# Finding the biaxial strain in the (001) plane at which TiRu5W4 (P4/mmm) reaches a given volume per atom

Consider TiRu5W4 (P4/mmm). Calculations with PBEsol in VASP are used to find the biaxial strain in the (001) plane at which its volume per atom equals 14.58 Å³, to within 0.02 Å³. Only the settings 0, +0.8, +1.6 and +2.4 % are open to calculation, so the search proceeds over this list alone.

The first run, at 0 %, gives 14.48 Å³.
At this stage the value is too low. It is known that stretching a crystal usually gives it more volume, and so the setting +0.8 % should bring the value closer to the target. The run gives 14.59 Å³.
This falls within the tolerance, and with it the search ends after two runs in all.
To hit 14.58 Å³ exactly, interpolation between the runs suggests a setting of about +0.727 %.